### Finding the biaxial strain in the (010) plane that gives TaNbO5 (Pmc2_1) a wanted band gap

Here we search for the biaxial strain in the (010) plane that gives TaNbO5 (Pmc2_1) a band gap of 4.746 eV, within 0.010 eV, using HSE06@PBE in GPAW 26.7.0. The structures themselves were relaxed with r2SCAN, not with the method used for the values. Only the settings -1.5, 0, +1.5 and +3 % are available for runs.

We start at 0 % and get 4.638 eV. That is too low, and one run does not show which way to go, so we try +3 %. It gives 4.480 eV. A linear estimate from the last two runs points to about -2.1 %, so we run at -1.5 %, the closest setting, and get 4.740 eV. The result is within the tolerance, so no more runs are needed. The search took three runs.